### Matching a wanted effective electron mass within a set of crystals of space group Cm

The target is an effective electron mass of 0.155 mₑ, within 0.020 mₑ, and the candidates are 14 crystals of space group Cm. Calculations with rev-vdW-DF2 in VASP are run for one of them at a time. From earlier calculations we already know the band gap of every candidate. They are collected here.

| candidate | band gap (eV) |
|---|---|
| Ge4Se3S | 0.72 |
| Sb4Te3S3 | 0.53 |
| ZnSnO2 | 1.69 |
| Bi5SbTe2S7 | 0.32 |
| HfSn2SeS5 | 0.44 |
| Ga4Se3S | 0.85 |
| GeSn2Se3S3 | 0.39 |
| Ba2CuAgO3 | 1.57 |
| Ge3Sn5O8 | 1.40 |
| Ga2SeS | 0.89 |
| MgSn3O4 | 1.26 |
| Ga3InSe4 | 0.43 |
| Al3B3PN5 | 1.11 |
| Al3InB2N6 | 1.00 |

Earlier results for crystals of space group Cm show that those with a larger band gap mostly have a larger effective electron mass, and this guides the choice.

Our first choice is HfSn2SeS5. The result is 0.570 mₑ. That is too high, so we turn to a crystal with a smaller band gap: Bi5SbTe2S7, whose band gap is 0.32 eV. It gives 0.142 mₑ. So this is the crystal in question, and no further candidates need to be checked.